Which of 11 crystals that contain strontium has a formation energy of −2.188 eV/atom, within 0.100 eV/atom? Candidates are calculated one at a time with PBEsol in SIESTA. The mean nearest-neighbour distance of every candidate is known from earlier calculations and is listed below.

| candidate | structure | mean nearest-neighbour distance (Å) |
|---|---|---|
| Sr2TaAlO6 | Fm-3m | 2.089 |
| Sr3Te2Se | P-6m2 | 3.226 |
| Ba2SrTi3O9 | Cmmm | 2.133 |
| SrZr2PbO6 | Pmm2 | 2.150 |
| SrMg2Bi2 | P-3m1 | 3.042 |
| Sr2CdSi2O7 | P-42_1m | 1.831 |
| SrLaInO4 | I4mm | 2.174 |
| BaSrRu2O6 | Pmma | 2.101 |
| SrZrZn4Sb4 | P2/m | 2.763 |
| Sr2HfSnO6 | I4/m | 2.167 |
| Sr2Li2AlSn | P6_3mc | 3.077 |

The choice is guided by earlier results for crystals that contain strontium: a larger mean nearest-neighbour distance there mostly comes with a higher formation energy. First, Sr2TaAlO6 is calculated. Its formation energy is −3.286 eV/atom. Too low. A candidate with a larger mean nearest-neighbour distance is next, SrZrZn4Sb4 (2.763 Å), which gives −0.161 eV/atom. The last two results give a linear estimate of about 2.326 Å for the mean nearest-neighbour distance, so SrLaInO4, at 2.174 Å, is next. It gives −2.619 eV/atom. After three runs, the search stops with no crystal found. The results and the guiding rule place the required mean nearest-neighbour distance between 2.174 Å and 2.763 Å. None of the remaining candidates lies there, and the nearest value obtained is −2.619 eV/atom, for SrLaInO4.